Task: find the biaxial strain in the (0001) plane at which SiC (P3m1) has an in-plane stress of 10.069 GPa ± 1.000 GPa, using r2SCAN in the unnamed code. No setting other than -2.4, -1.2, +1.2 and +2.4 % can be run.

At +1.2 %, the first result is 7.121 GPa. The current result is too low. Because more stretching needs more tensile stress, the step goes to +2.4 %. It gives 13.514 GPa. No setting reaches the target 10.069 GPa within the tolerance. The target lies between the results for the neighbouring settings +1.2 % and +2.4 %, and the closer one is +1.2 % with 7.121 GPa. Linear interpolation puts the target at about +1.8 %.